## Selecting among crystals that contain scandium by bulk modulus

To find which of 12 crystals that contain scandium has a bulk modulus of 61.9 GPa within 5.0 GPa, candidates are calculated singly with PBEsol in Quantum ESPRESSO.

For each candidate, the formation energy is known from earlier calculations:

| candidate | structure | formation energy (eV/atom) |
|---|---|---|
| Sc3Ag2Ir | P-3m1 | -0.5466 |
| ScAl2 | cubic Laves | -0.4955 |
| YSc3Ag4 | Im-3m | -0.3016 |
| Sc4Ni3PdSb4 | P-43m | -0.9655 |
| Sc2ZnO4 | spinel | -2.9983 |
| Sc3GaPb | Pm-3m | -0.2097 |
| Sc3Al4Ni | Im-3m | -0.3391 |
| Sc2AlInN4 | R3m | -1.2745 |
| ScPt | CsCl type | -1.2005 |
| NaScF4 | R-3m | -3.5464 |
| YScN2 | P4/mmm | -1.9029 |
| ScAl2Ga3N6 | P-4m2 | -1.0434 |

Among crystals that contain scandium, a higher formation energy has mostly gone with a lower bulk modulus in earlier results. The search uses this to pick the next candidate.

The search starts with ScAl2, which gives 92.8 GPa. With the value too high, the next candidate is Sc3GaPb, with a higher formation energy (-0.2097 eV/atom). It yields 59.0 GPa. The crystal matches the target of 61.9 GPa. The search ends after two runs.